The question is at which share of Ni replaced by Al the bulk modulus of Ni (fcc) comes to 191.11 GPa, within 5.00 GPa. The runs use PBE in CP2K. The choice of setting is limited to 0, 25, 75 and 100 %.

The first run, at 25 %, gives 180.86 GPa. This is too low. The direction is not yet known, so a second run is made at 75 %. It gives 110.59 GPa. The value moved away from the target. So the next run goes the other way, to 0 %. It gives 192.84 GPa. This is close enough. The search stops. Interpolating between runs, the setting for exactly 191.11 GPa is about 3.6 %.